Searching point defects in crystals that contain oxygen for a given defect formation energy

Task: among 16 point defects in crystals that contain oxygen, find one with a defect formation energy of 15.8 eV, within 0.7 eV. The defect formation energy is calculated one candidate at a time with r2SCAN in VASP 6.6.1. Known from earlier calculations, the outward shift of the neighbours values of the candidates are as follows.

| candidate | crystal structure | defect | mean outward shift of neighbours (Å) |
|---|---|---|---|
| YNbO4 | C2/c | Y vacancy, cell of 23 atoms | 0.16 |
| Hf2SiGeO8 | I-4 | O vacancy (next to 1 Si), cell of 23 atoms | -0.20 |
| K2ZrO3 | Pnma | O vacancy (next to 2 Zr), cell of 23 atoms | 0.07 |
| HfTi4Pb5O15 | Cm | Ti-on-Pb antisite (site 2 of 5), cell of 25 atoms | -0.06 |
| HfGeO4 | I4_1/a | O vacancy, cell of 23 atoms | -0.32 |
| ZrHf2TiO8 | I-42m | Hf vacancy, cell of 23 atoms | 0.34 |
| AlGa2InO6 | R3 | Ga-on-In antisite, cell of 40 atoms | -0.11 |
| MgZn2Cd3O6 | P3m1 | O vacancy (site 5 of 6), cell of 35 atoms | -0.30 |
| Hf2SiSnO8 | Cmm2 | O vacancy (site 4 of 4), cell of 23 atoms | -0.06 |
| Sr2ZrTiO6 | I4/m | Sr vacancy, cell of 29 atoms | 0.07 |
| LuScTa2O8 | C2 | Ta vacancy (site 1 of 2), cell of 23 atoms | 0.31 |
| YTaSi2O8 | I-4m2 | O vacancy (site 1 of 2), cell of 35 atoms | -0.21 |
| ZnAl4CdO8 | F-43m | O vacancy (next to 3 Al and 1 Zn), cell of 27 atoms | -0.06 |
| Ba3HfPb2O9 | P4/mmm | Ba vacancy (site 1 of 2), cell of 29 atoms | 0.10 |
| HfNb2O6 | P4_2/mnm | Hf vacancy, cell of 35 atoms | 0.15 |
| RbMgBO3 | P6_3/mmc | Mg vacancy, cell of 35 atoms | 0.51 |

For point defects in crystals that contain oxygen, a larger outward shift of the neighbours has mostly come with a higher defect formation energy in earlier results, and the choice uses this. The first candidate is the O vacancy in MgZn2Cd3O6. Its defect formation energy comes out as 2.2 eV. The last result is below the target, so the search moves to a larger outward shift of the neighbours. The Ta vacancy in LuScTa2O8, with 0.31 Å, gives 17.7 eV. The last two points suggest, on a straight line, an outward shift of the neighbours of about 0.24 Å. With 0.16 Å, the Y vacancy in YNbO4 is the closest remaining choice, giving 15.9 eV. That matches 15.8 eV within the tolerance, so this is the crystal.